The 10 candidates are elemental crystals, and the aim is a maximum zone-centre phonon frequency without LO shift of 187.85 cm⁻¹ within 9.00 cm⁻¹. Calculations use MEAM in LAMMPS 22 Jul 2025, one candidate per run. The candidates and their volume per atom, taken from earlier calculations:

```
candidate      volume per atom (Å³)
Al (P6_3/mmc)                 16.60
Co (Fd-3m)                    11.49
C (diamond)                    5.62
Ni (hcp)                      10.94
Li (R-3m)                     21.25
Mg (hcp)                      23.17
Pd (Fd-3m)                    16.09
Pd (hcp)                      14.73
Rh (hcp)                      13.73
Pd (P6_3/mmc)                 14.72
```

Among elemental crystals, a larger volume per atom has mostly gone with a lower maximum zone-centre phonon frequency without LO shift in earlier results. The choice is guided by this. Ni is calculated first. Its maximum zone-centre phonon frequency without LO shift comes out as 308.55 cm⁻¹. Above target, so the next candidate has a larger volume per atom: Pd (P6_3/mmc) at 14.72 Å³, giving 194.08 cm⁻¹. The target of 187.85 cm⁻¹ is met by this crystal. The search is complete after two runs.